An effective hole mass of 0.641 mₑ, within 0.070 mₑ, is sought among 13 crystals of four elements, calculating the candidates one by one with mBJ in VASP. The calculations start from structures relaxed earlier with r2SCAN.

Earlier calculations supply the minimum direct gap of the candidates, which the table below collects.

| candidate | structure | minimum direct gap (eV) |
|---|---|---|
| MgSc4ZnSe8 | F-43m | 1.4 |
| NaLiY2Se4 | Cm | 2.1 |
| LaScCdO4 | I4mm | 2.3 |
| CsLuTi2O6 | Amm2 | 3.7 |
| Ti3SnPb2O9 | P4/mmm | 1.7 |
| Sc2AlGaO6 | P-6m2 | 5.5 |
| SrZr2PbO6 | Amm2 | 4.8 |
| Mg2GaAgSe4 | I-42m | 2.6 |
| SrCaHf2O6 | Amm2 | 5.5 |
| ZrTiPb2O6 | P4mm | 2.8 |
| MgZnCdO3 | Cmc2_1 | 2.7 |
| YGe3H3O6 | R3m | 3.1 |
| Mg2Zn2CdO5 | R3m | 2.0 |

Among crystals of four elements, a larger minimum direct gap has mostly come with a larger effective hole mass in earlier results, which guides the selection.

First, LaScCdO4 is calculated, giving 1.104 mₑ.

Since the result is too high, Ti3SnPb2O9 is taken next, with its smaller minimum direct gap of 1.7 eV. It gives 0.592 mₑ.

The result meets the target of 0.641 mₑ within the tolerance, so this is the crystal sought.